### Which of the crystals that contain sulfur has the wanted minimum direct gap?

Which of 11 crystals that contain sulfur has a minimum direct gap of 0.83 eV, within 0.01 eV? We calculate the minimum direct gap with vdW-DF-cx in SIESTA 5.4.2, one candidate at a time. Before these calculations, all structures were relaxed with a different method, rev-vdW-DF2.

The following table lists the candidates together with their known mean atomic mass.

```
candidate         mean atomic mass (u)
TiPtSe2S2 (Cm)                   77.50
GeSnSeS (Pm)                     75.59
Zr2SeS3 (P3m1)                   59.60
GeSnS2 (Pma2)                    63.86
PtSnSe2S2 (Cm)                   89.31
Sc2Ge2S5 (P-3m1)                 43.94
Mn2P2Se3S3 (R3)                  50.49
WMoTe3S (Pmc2_1)                115.77
GeS (Pnma)                       52.34
Mo4Te7S (Cm)                    109.09
Sn2SeS (P2_1/m)                  87.11
```

We can use a trend from earlier results for crystals that contain sulfur: those with a higher mean atomic mass mostly show a smaller minimum direct gap.

1. We start with PtSnSe2S2, which gives 1.02 eV.
2. This is too high, so we move to a crystal with a higher mean atomic mass: WMoTe3S, with 115.77 u. It gives 0.84 eV.

With this result inside the tolerance, the search stops here, after two runs.